For ZrSiO4 (I4_1/amd), the aim is an energy of the first bright exciton of 5.758 eV within 0.020 eV, reached by varying the biaxial strain in the (110) plane. The runs use HSE06+BSE in VASP. Before these calculations, the structures had been relaxed using r2SCAN. Runs can be carried out at 0, +1.5, +3 and +4.5 %, and at no other setting.

The search begins at 0 %, where the result is 5.810 eV. The value from the first run, made at the end of the available range, is too high. The search accordingly moves to the settings that remain on one side, beginning with +1.5 %, which gives 5.753 eV. This value lies within the tolerance of the target, so the search stops here.